A crystal of specified elastic constant C12 from crystals that contain zirconium

The 12 crystals that contain zirconium are searched for an elastic constant C12 of 170.3 GPa, within 4.0 GPa, by calculating one candidate at a time with PET-OMat-S in UPET 0.3.1.

Earlier calculations provide the mean nearest-neighbour distance of every candidate, listed below.

```
candidate    structure  mean nearest-neighbour distance (Å)
LiZrTa        P6_3/mmc                               2.7519
Zr3HfC4          Pm-3m                               2.3466
Zr2Nb2MoC5        R-3m                               2.2619
ZrVC2            P-6m2                               2.1373
Zr6GeBi2         P-62m                               2.8758
ZrHf2Ge2O10        R3m                               2.0884
Zr3HfAl4N8       P-3m1                               2.1438
ZrTiWC2            R3m                               2.1701
ZrNbN2           P-3m1                               2.2843
ZrFe2Sn2        I4/mmm                               2.7113
ZrHfFe4          P-6m2                               2.6013
ZrCo3P2         P6/mmm                               2.3613
```

Among crystals that contain zirconium, those with a larger mean nearest-neighbour distance have mostly had a lower elastic constant C12 in earlier results, and the choice of candidates follows this. The first candidate is ZrHfFe4, with an elastic constant C12 of 57.4 GPa. To bring the value up, ZrHf2Ge2O10 with a smaller mean nearest-neighbour distance (2.0884 Å) is calculated next: 167.6 GPa. The result is within the tolerance, and this crystal is the one sought.